### Finding the biaxial strain in the (110) plane that gives Zn2SeS (P-4m2) the wanted density

I want to find the biaxial strain in the (110) plane at which Zn2SeS (P-4m2) has a density of 4.71 g/cm³, to within 0.01 g/cm³. The runs use PET-OMat-S+D3(BJ) in UPET 0.3.1. The setup allows runs at 0, +0.8, +1.6 and +2.4 %, with no settings in between or beyond these.

I start at 0 %, which gives 4.78 g/cm³.

So far the result is too high. It is known that stretching a crystal usually lowers its density. That points to +1.6 % as the next setting, and it gives 4.72 g/cm³. This meets the target of 4.71 g/cm³ within the tolerance, which ends the search.